Matching a target volume per atom among crystals of space group C2/m that contain oxygen

The aim is to find, among 9 crystals of space group C2/m that contain oxygen, one with a volume per atom of 11.6 Å³, to within 0.2 Å³. Candidates are calculated one after another with AM05, using SIESTA 5.4.2. For every candidate the mean atomic mass is known in advance. It is given in the table below.

| candidate | mean atomic mass (u) |
|---|---|
| YTaO4 | 56 |
| MgH4Cl2O2 | 15 |
| ScTaO4 | 48 |
| MgBi2O6 | 60 |
| LaTaO4 | 64 |
| AgSbO2 | 65 |
| AlFeBi2O6 | 60 |
| Sc2Si2O7 | 23 |
| Al2O3 | 20 |

For crystals of space group C2/m that contain oxygen, earlier results suggest that mean atomic mass and volume per atom rise together: a higher mean atomic mass usually means a larger volume per atom. This is how the candidates are chosen. For Al2O3, the first candidate, the result is 9.5 Å³. Too low, so a higher mean atomic mass is wanted next. Sc2Si2O7, with 23 u, gives 11.5 Å³. Since this lies within the tolerance, the search ends with this crystal.